**Solution: choosing one of the crystals of two elements by its band gap**

I search 15 crystals of two elements for a band gap of 5.9 eV, allowing 0.2 eV. One candidate at a time, I compute the band gap with PBE in GPAW. I took the crystal structures from earlier relaxations with r2SCAN. I use the known mean atomic mass of the candidates, given in the following table.

| candidate | mean atomic mass (u) |
|---|---|
| BeS (P4_2/mnm) | 21 |
| CuI (wurtzite) | 95 |
| SiO2 (P4_12_12) | 20 |
| InSb (zinc blende) | 118 |
| SnO2 (Cc) | 50 |
| Si7Sn (Cm) | 39 |
| WSi2 (I4/mmm) | 80 |
| TaN (I4_1md) | 97 |
| GeO2 (P4_12_12) | 35 |
| K2S (antifluorite) | 37 |
| BeF2 (P3_121) | 16 |
| CsS2 (I4/mmm) | 66 |
| HfSi2 (Cmcm) | 78 |
| Os2Ge3 (P-4c2) | 120 |
| Ta2F (Fmmm) | 127 |

Earlier results for crystals of two elements show that those with a higher mean atomic mass mostly have a smaller band gap. I use this to choose the next candidate. I start with Si7Sn, whose band gap comes out as 0.2 eV. Since that falls short, I pick BeF2, with the lower mean atomic mass of 16 u. Its result is 8.5 eV. I draw a straight line through the last two results. It meets the target at a mean atomic mass near 23 u, so I take BeS, with 21 u, and get 4.7 eV. The value is too low, so the next candidate is SiO2, with a lower mean atomic mass of 20 u. It yields 5.8 eV. That matches the target of 5.9 eV within the tolerance, so I stop here.